The task is to determine the biaxial strain in the (110) plane that brings the minimum direct gap of MgF2 (rutile) to 7.71 eV, allowing a deviation of 0.02 eV. Each run is an r2SCAN calculation in the unnamed code. Consider only 0, +1, +2 and +3 %, since runs at any other setting are not possible here.

The run at 0 % returns 8.07 eV. At the outermost setting the value is too high. The remaining candidates all lie on one side, and the next is +1 %. This run gives 7.95 eV. From the last two runs, a linear estimate gives +3.0 %. The run at the nearest setting, +3 %, yields 7.70 eV. The tolerance is satisfied, and the search is complete.